The goal is a pressure of −5.4 GPa for SiO2 (P3_221), within 0.2 GPa, by adjusting the isotropic strain. The runs below were done with PBE in the unnamed plane-wave code. The set of settings is fixed at +0.75, +1.5, +2.25 and +3 %, and runs outside that set are not possible.

I started at +0.75 %, which gives −0.7 GPa. The value so far is too high. Since compressing the lattice raises the pressure, the next setting to try is +1.5 %, which gives −1.3 GPa. That moved in the right direction but not far enough. Going further, to +2.25 %, gives −2.7 GPa. The last step went the right way but not far enough, so the next run is at +3 %, further on. It gives −5.4 GPa. That counts as a match for the target, and the search is finished after four runs.

To keep track, this table collects each run mentioned above in chronological order.

```
strain (%)  pressure (GPa)
0.75                  −0.7
1.5                   −1.3
2.25                  −2.7
3                     −5.4
```